Sought: one of 14 crystals of space group Pm that contain tin with a Young's modulus of 72 GPa, within 4 GPa. Candidates are calculated one at a time with PET-OMat-S in UPET. Values of the mean nearest-neighbour distance, taken from earlier calculations, are listed for all candidates.

```
candidate	mean nearest-neighbour distance (Å)
Zn3Pt3Sn2	2.6678
Si5Sn2Pb	2.4637
Sn2Pb6Se5S3	2.9455
Si3Ge3Sn2	2.4805
Si5Ge6Sn	2.4349
ZrSi2GeSn2N8	1.8562
Si7Ge8Sn	2.4306
Ag3Au2PdSn2	2.9226
Zn3Pd3GeSn	2.7067
NiCu2Ag2PdSn2	2.7047
CoCuAg4Sn2	2.7043
Ge2SnN4	1.8825
V3Co3Si2GeSn	2.3499
Co2Pt2SiSn3	2.5164
```

Within crystals of space group Pm that contain tin, earlier results show mean nearest-neighbour distance and Young's modulus mostly moving in opposite directions, a larger mean nearest-neighbour distance with a lower Young's modulus. This guides the search.

Si5Sn2Pb is calculated first and gives 87 GPa. The value lies above the target, so Zn3Pt3Sn2 is chosen for its larger mean nearest-neighbour distance, 2.6678 Å. It yields 75 GPa. That is close enough to the target, and this crystal is the one looked for.